Search among crystals that contain tellurium for a specified minimum direct gap

The aim is to identify which of 8 crystals that contain tellurium has a minimum direct gap of 2.54 eV, within 0.08 eV. The minimum direct gap is calculated for one candidate at a time with LDA in VASP 6.6.1. The geometries were taken from an earlier relaxation with HSE06.

The candidates and their previously known mean atomic masses are as follows.

<table>
<tr><th>candidate</th><th>structure</th><th>mean atomic mass (u)</th></tr>
<tr><td>GaBiTeO6</td><td>P312</td><td>56</td></tr>
<tr><td>Sr5TeSe4</td><td>I4/m</td><td>88</td></tr>
<tr><td>TeO2</td><td>P4_12_12</td><td>53</td></tr>
<tr><td>Pb5Te3Se2</td><td>R-3m</td><td>158</td></tr>
<tr><td>SnPb6Te7</td><td>R-3m</td><td>161</td></tr>
<tr><td>SnPb4TeSe4</td><td>R3m</td><td>139</td></tr>
<tr><td>Pb2TeSe</td><td>C2/m</td><td>155</td></tr>
<tr><td>Zn4BeTe2Se3</td><td>Imm2</td><td>76</td></tr>
</table>

In earlier results for crystals that contain tellurium, the mean atomic mass and the minimum direct gap mostly move in opposite directions: a higher mean atomic mass goes with a smaller minimum direct gap. This trend is used in selecting the next candidate.

A first calculation for Sr5TeSe4 gave a minimum direct gap of 2.26 eV.

Being below the target, the result points to a lower mean atomic mass. For Zn4BeTe2Se3 (mean atomic mass 76 u), the calculation gave 0.99 eV.

Contrary to expectation, Zn4BeTe2Se3 gave a result further from the target, so the mean atomic mass cannot serve as the sole guide. Further candidates are considered. As the last result is too low, TeO2, with a lower mean atomic mass (53 u), was calculated next and gave 3.01 eV.

A straight line through the last two results put the target at a mean atomic mass of about 58 u. Of the remaining candidates, GaBiTeO6 came nearest (56 u) and gave 2.52 eV.

The target of 2.54 eV is thereby met within the tolerance, and this crystal is identified as the one sought.